# Selecting one of the copper-doped crystals by its substitution energy

Among 9 copper-doped crystals, the aim is to find one whose substitution energy is 4.85 eV, within 0.20 eV. Each candidate is calculated in turn with r2SCAN using the unnamed plane-wave code.

The table below lists the distance to the site's neighbours of every candidate, taken from earlier calculations.

<table>
<tr><th>candidate</th><th>crystal structure</th><th>defect</th><th>mean distance to neighbours (Å)</th></tr>
<tr><td>MgBe3O4</td><td>I-42m</td><td>Cu-doped, cell of 64 atoms</td><td>1.914</td></tr>
<tr><td>ZrTiSi2Ge2</td><td>C2</td><td>Cu-doped, cell of 36 atoms</td><td>2.929</td></tr>
<tr><td>ScZnAlO4</td><td>R3m</td><td>Cu-doped, −3% biaxial strain in the (0001) plane, cell of 28 atoms</td><td>1.953</td></tr>
<tr><td>BeCdGe2P4</td><td>I-4</td><td>Cu-doped, cell of 40 atoms</td><td>2.266</td></tr>
<tr><td>Ga5Ni</td><td>I4/mcm</td><td>Cu-doped, cell of 24 atoms</td><td>2.609</td></tr>
<tr><td>CaF2</td><td>fluorite</td><td>Cu-doped, cell of 24 atoms</td><td>2.275</td></tr>
<tr><td>Al4Ag3</td><td>I4/mmm</td><td>Cu-doped, cell of 35 atoms</td><td>2.858</td></tr>
<tr><td>NbRu3</td><td>P4/mmm</td><td>Cu-doped, −1.6% biaxial strain in the (001) plane, cell of 32 atoms</td><td>2.713</td></tr>
<tr><td>LiFeP</td><td>P4/nmm</td><td>Cu-doped, cell of 24 atoms</td><td>2.304</td></tr>
</table>

Earlier results for copper-doped crystals show that those with a larger distance to the site's neighbours mostly have a lower substitution energy. This guides the choice of the next candidate.

The first candidate is Cu-doped NbRu3, with a substitution energy of 0.05 eV. That is too low, so a crystal with a smaller distance to the site's neighbours comes next: Cu-doped ScZnAlO4, whose distance to the site's neighbours is 1.953 Å. It gives 2.62 eV. Too low, so Cu-doped MgBe3O4 is tried next, with a smaller distance to the site's neighbours of 1.914 Å. Its result is 4.83 eV. This is the crystal the search was looking for, found after three runs.